## Selecting from point defects in crystals that contain niobium by change in volume per atom

The question was which of 11 point defects in crystals that contain niobium had a change in volume per atom of −1.427 %, within 0.100 %. The change in volume per atom was calculated for one candidate at a time with PBE+D3(BJ) in GPAW.

The distance to the site's neighbours of each candidate was already known from earlier calculations and is listed below.

| candidate | crystal structure | defect | mean distance to neighbours (Å) |
|---|---|---|---|
| NbWSeS3 | P3m1 | 16.7% Br | 2.6634 |
| Ta3NbS8 | Pmm2 | P-doped, cell of 24 atoms | 2.4725 |
| NbCl4 | C2/m | S-doped, cell of 30 atoms | 2.3486 |
| NbVSe4 | P-6m2 | Ge-doped, cell of 24 atoms | 2.6539 |
| NbMoSe4 | P-6m2 | Ta-doped, cell of 24 atoms | 2.5709 |
| NbW3Se8 | Pmm2 | Mo-doped, cell of 24 atoms | 2.5372 |
| NbWTe2Se2 | P-6m2 | Ta-doped, cell of 24 atoms | 2.7725 |
| NbSnS4 | P-3m1 | Ga-doped, cell of 24 atoms | 2.4543 |
| TaNbTe2Se2 | P-6m2 | 25% In | 2.7621 |
| Nb2Mo2Se3S5 | P3m1 | 16.7% Sb | 2.9952 |
| TaNbSe2S2 | P3m1 | 8.33% Br | 2.6464 |

Earlier results for point defects in crystals that contain niobium showed that those with a larger distance to the site's neighbours mostly had a larger change in volume per atom, and this guided the choice of candidates.

The calculation for Ga-doped NbSnS4, the first candidate, gave −3.129 %.

Since the result was too low, the next candidate was chosen with a larger distance to the site's neighbours. This was Ge-doped NbVSe4 (2.6539 Å), which gave 2.253 %.

A straight line through the last two results gave about 2.5174 Å for the distance to the site's neighbours at the target. The candidate left closest to this was Mo-doped NbW3Se8, at 2.5372 Å, and it gave −0.085 %.

From the last two results, a straight line suggested a distance to the site's neighbours of about 2.4702 Å. Among those left, P-doped Ta3NbS8 was nearest at 2.4725 Å, and its result was −1.472 %.

The search therefore ended with this crystal, which came within the tolerance of the target.